Which share of Si replaced by Sn gives SiC (wurtzite) a maximum zone-centre vibration frequency of 855.65 cm⁻¹? A deviation of up to 10.00 cm⁻¹ is accepted. The maximum zone-centre vibration frequency is calculated with r2SCAN in the unnamed plane-wave code. Only 0, 33.3, 50, 83.3 and 100 % are open to calculation.

Start at 83.3 %. This gives 740.14 cm⁻¹. The value is too low. One run cannot tell the direction. We try 50 % next and get 822.45 cm⁻¹. A linear estimate from the last two points gives about 37 %. We run the closest available setting, 33.3 %, and get 830.57 cm⁻¹. That is closer, yet still short of the target. So we continue to 0 % and get 855.83 cm⁻¹. The target is 855.65 cm⁻¹, and this result lies within the tolerance. We stop here.